Target: a Debye temperature of 303 K within 10 K. Candidates: 12 crystals that contain tin. Calculations: PET-OMat-S, UPET, one at a time. The table gives the known mean atomic mass of each candidate.

\begin{tabular}{lrr}
\hline
candidate & structure & mean atomic mass (u) \\
\hline
SiSn & C2/m & 73.40 \\
Si3GeSn2N8 & Pm & 36.17 \\
SiGe3Sn6 & Pm & 95.82 \\
Co2CuAg3Sn2 & P-4m2 & 92.81 \\
Si5Ge3Sn3C5 & R3m & 48.41 \\
CdSn3O4 & Pm-3m & 66.57 \\
Ge5SnTe4Se2 & Cm & 95.85 \\
Si4GeSn5 & Imm2 & 77.85 \\
Sr2Ca2GeSn & Pmn2\_1 & 74.46 \\
Zr3Hf3AlSn & R3 & 119.35 \\
V3Mn3Sn2 & P-6m2 & 69.38 \\
Co3Cu3Sn2 & Amm2 & 75.61 \\
\hline
\end{tabular}

In earlier results for crystals that contain tin, the Debye temperature is mostly lower where the mean atomic mass is higher. This is used to select among the candidates.

First candidate: V3Mn3Sn2, with a Debye temperature of 350 K. Since the last result is too high, the next candidate has a higher mean atomic mass: Si4GeSn5, at 77.85 u, giving 293 K. This meets the target of 303 K, so the search ends with this crystal.